This search runs through 15 single layers that contain sulfur, one calculation at a time, until one has an electron affinity of 4.664 eV, within 0.060 eV. All calculations use rev-vdW-DF2 in Quantum ESPRESSO 7.5.

The table below gives the band gap for each candidate, taken from earlier calculations.

```
candidate	band gap (eV)
ZrHf4S10	1.153
HfSnS4	0.267
MoS2	1.744
PtSeS	1.427
Hf3TiS8	0.770
ZrHf2Se5S	0.609
Hf2TiS6	0.698
Ga2SeS	2.099
Sn2SbS2I3	1.149
PdS2	1.283
Bi2S3	1.104
CoSbS3	0.299
GeSnSe2S2	0.174
Zr2Hf3S10	1.158
Sn3Se2S4	0.903
```

In earlier results for single layers that contain sulfur, the band gap and the electron affinity have mostly moved in opposite directions, so that a larger band gap meant a smaller electron affinity. The search follows this trend. For MoS2, tried first, the electron affinity is 4.416 eV. The result is below the target. Turning to a crystal with a smaller band gap, we pick PtSeS (1.427 eV) and get 4.667 eV. The value now falls within the accepted range around the target, so this is the crystal the search was after.